Using LDA in SIESTA, we calculated the degree of spin polarisation near the Fermi level of one candidate at a time, looking among 9 crystals of three elements for a value of 31.53 % within 3.00 %. We took the crystal structures as previously relaxed with rVV10.

The known mean atomic mass of each candidate is given below.

| candidate | structure | mean atomic mass (u) |
|---|---|---|
| Mn2Pb2Te5 | P-3m1 | 129.1 |
| Pt2MoS6 | C2/m | 75.4 |
| CoPd5I2 | I4/mmm | 105.6 |
| V2Pb2Te5 | P-3m1 | 128.3 |
| CrPS3 | C2/m | 35.8 |
| Cr2Pb2Te5 | P-3m1 | 128.5 |
| MnPSe3 | C2/m | 64.6 |
| IrMoSe4 | P2/m | 100.7 |
| VPt2S6 | C2/m | 70.4 |

Among crystals of three elements, earlier results showed that the degree of spin polarisation near the Fermi level was mostly higher where the mean atomic mass was higher. The search followed this trend. We began with CrPS3 and obtained 16.31 %. The last value fell short of the target, so MnPSe3, with its higher mean atomic mass of 64.6 u, was calculated next, giving 27.17 %. Treating the last two results as lying on a straight line suggested a mean atomic mass of about 76.2 u, so Pt2MoS6, with 75.4 u, was calculated next, yielding 33.47 %. The result was within the tolerance of the target, which identified this crystal as the one sought.